**Finding a target mean nearest-neighbour distance among crystals that contain boron**

We search among 16 crystals that contain boron for one whose mean nearest-neighbour distance equals 2.495 Å to within 0.030 Å. Each candidate is calculated in turn, using PBE in VASP. The mean atomic mass is already known for every candidate, and the table below lists it.

| candidate | structure | mean atomic mass (u) |
|---|---|---|
| Al3In4BN8 | Cm | 41.44 |
| In3BAs2P2 | R3m | 70.88 |
| GaBBi2 | P3m1 | 124.62 |
| LaZn2B | P6_222 | 70.12 |
| Y2ScBN4 | Pmm2 | 36.20 |
| Mn2InB2 | Cmmm | 49.26 |
| NbWB4 | P-6m2 | 53.33 |
| B3AsN2 | I-4m2 | 22.56 |
| BSb | I4/mmm | 66.28 |
| ZrMnB2O6 | R-3 | 26.38 |
| AlB4P5 | Cm | 22.51 |
| InBSbAs | Pm | 80.58 |
| B5Sb3As2 | R3m | 56.92 |
| Ta3B2 | P4/mbm | 112.89 |
| Al2BN3 | Cmc2_1 | 17.80 |
| YRh3B | Pm-3m | 81.69 |

In earlier results for crystals that contain boron, a higher mean atomic mass has mostly been accompanied by a larger mean nearest-neighbour distance. We use this trend to decide which of the candidates to examine.

The search begins with ZrMnB2O6, which yields 1.546 Å.

Since the value lies below the target, we turn to a crystal with a higher mean atomic mass, namely GaBBi2 with 124.62 u, and obtain 2.509 Å.

This crystal is therefore the one the search was looking for.